### Dependence of the volume per atom of Cs2TaCl6 (Fm-3m) on share of Cs replaced by K

Calculations with PBE in CP2K 2026.2 are used to find the share of Cs replaced by K that gives Cs2TaCl6 (Fm-3m) a volume per atom of 32.6 Å³, with a tolerance of 0.3 Å³. Runs are available at 0, 25, 50, 75 and 100 % and at no intermediate or further settings.

The first calculation is done at 100 % and gives 28.6 Å³. With the first run at the edge of the range giving too low a value, the search could only move in one direction. 50 % was therefore used next and gave 31.4 Å³. From the last two runs, a linear estimate gives roughly 29 %. The next run is therefore at 25 %, the nearest possible setting, and gives 32.6 Å³. This meets the target within the tolerance. The search stops here, with three runs made in total.